**Screening crystals that contain rubidium by band gap**

One at a time, 13 crystals that contain rubidium are calculated with PBEsol+D3(BJ) in GPAW until one shows a band gap of 0.8 eV, within 0.1 eV. The crystal structures had been relaxed with r2SCAN before these calculations. Each candidate's mean atomic mass is known beforehand and appears in the table below.

| candidate | mean atomic mass (u) |
|---|---|
| RbCdCO3F (P-6m2) | 40 |
| CsRbLiInCl6 (R3m) | 55 |
| RbZn4As3 (P4/mmm) | 71 |
| RbS3Br (R3m) | 52 |
| Rb2SiF6 (Fm-3m) | 35 |
| RbKSnI6 (Pc) | 112 |
| Rb2LiInCl6 (R-3m) | 51 |
| Rb3SbBr6 (Fm-3m) | 86 |
| Rb2Au2I3Cl3 (P1) | 105 |
| CsRbAl2As2O7 (Imm2) | 41 |
| CsRb3Li2In2Cl12 (R3m) | 53 |
| RbAuI3 (C2/m) | 133 |
| RbN3 (P4/mmm) | 32 |

For crystals that contain rubidium, earlier results indicate that the band gap is mostly smaller where the mean atomic mass is higher. The search uses this as a guide.

Calculated first, Rb2LiInCl6 gives 3.3 eV. With the result above the target, Rb3SbBr6 is chosen for its higher mean atomic mass of 86 u. It gives 2.8 eV. That is too high, so a crystal with a higher mean atomic mass comes next: RbKSnI6, whose mean atomic mass is 112 u. It gives 0.8 eV. The crystal thus meets the target within the tolerance, and the search ended.